At which share of Sn replaced by Ge does the density of MgSn3O4 (Amm2) reach 5.0 g/cm³, within 0.1 g/cm³? Calculations with rVV10 in the unnamed plane-wave code answer this. The settings open to calculation are 0, 33.3, 66.7 and 100 %, and no others.

Starting at 33.3 % gives 4.7 g/cm³. The result lies below the target, and a single run gives no direction. The run at 66.7 % gives 4.4 g/cm³. Wrong direction. The next run, at 0 % on the other side, gives 5.0 g/cm³. That is close enough to the target, so the search stops here.